This section describes a search for the biaxial strain in the (001) plane that brings the maximum zone-centre phonon frequency without LO shift of Sn7C (P-43m) to 405.37 cm⁻¹, within a tolerance of 0.90 cm⁻¹. All runs used PET-OMat-S in UPET 0.3.1. The setting can take only the values -4.5, -3, -1.5 and 0 %, and no other values were available for the calculations.

We started at -4.5 %, which gives 423.44 cm⁻¹. Because the first run was made at an extreme setting and its value came out too high, the search can move in one direction only. With -1.5 %, the result is 410.33 cm⁻¹. A straight line through the last two runs reaches the target at about -0.4 %. The nearest available setting is 0 %, which gives 405.49 cm⁻¹. At 0 %, the result of 405.49 cm⁻¹ lies within the tolerance, and the search ends after three runs.